Using the unnamed code with HSE06, we search for the shear strain between [001] and [010] at which the mean nearest-neighbour distance of Mg6Te5Se (C2/m) equals 2.843 Å within 0.001 Å. The set of available settings is limited to 0, +1.2, +2.4 and +3.6 %.

We start at 0 %, which gives 2.857 Å. At the extreme setting the value is too high. With no setting further out to try, the search has to continue on the opposite side, and +2.4 % is the next candidate. Its result is 2.848 Å. A straight line through the last two runs reaches the target at about +3.7 %. The nearest available setting is +3.6 %, which gives 2.843 Å. This result is close enough to the target, so no further runs are needed.